At which biaxial strain in the (100) plane does the mean nearest-neighbour distance of MgZn3Cd2O6 (Cm) reach 2.0301 Å, within 0.0009 Å? MACE-MPA-0+D3(BJ) calculations in MACE answer this. No setting other than 0, +1.2, +2.4 and +3.6 % can be run.

At +1.2 %, the first result is 2.0248 Å. The value so far is too low. Since stretching a crystal usually moves its atoms apart, the next setting is +3.6 %, which gives 2.0363 Å. The linear estimate from the last two runs is about +2.3 %, so the next run is at +2.4 %, the closest available setting: 2.0305 Å. The result is close enough to 2.0301 Å, and the search ends here.